Among 9 crystals of space group P4/mmm, the goal is a maximum zone-centre phonon frequency without LO shift of 578 cm⁻¹, within 20 cm⁻¹. Candidates are calculated individually with vdW-DF-cx using SIESTA.

Here is the volume per atom for each candidate, taken from earlier calculations:

```
candidate   volume per atom (Å³)
CuIr                       13.08
RhIr                       13.87
ZrTiGe2                    18.86
YPbPTe                     28.17
RbSr3AsSe2                 35.89
Cu4BN2Cl                   12.03
TiPbSeO2                   16.38
CaCdO2                     14.29
Sc5InN6                    11.58
```

To choose the next candidate, it helps that for crystals of space group P4/mmm a larger volume per atom has mostly gone with a lower maximum zone-centre phonon frequency without LO shift in earlier results.

1. The first candidate, ZrTiGe2, gives 280 cm⁻¹.
2. Since the result is too low, I moved to a crystal with a smaller volume per atom, namely Cu4BN2Cl (12.03 Å³), which gives 1341 cm⁻¹.
3. The linear estimate from the last two results is a volume per atom of roughly 16.94 Å³. TiPbSeO2, with 16.38 Å³, is the closest of those left, and its result is 357 cm⁻¹.
4. A linear estimate based on the last two results points to a volume per atom of around 15.40 Å³. I took CaCdO2, whose volume per atom of 14.29 Å³ is closest, and got 602 cm⁻¹.

So the search stops here without a hit. From what we have computed and the rule we followed, the volume per atom of the wanted crystal should lie between 14.29 Å³ and 16.38 Å³. None of the remaining untried candidates lies there, and the nearest value we found was 602 cm⁻¹, for CaCdO2.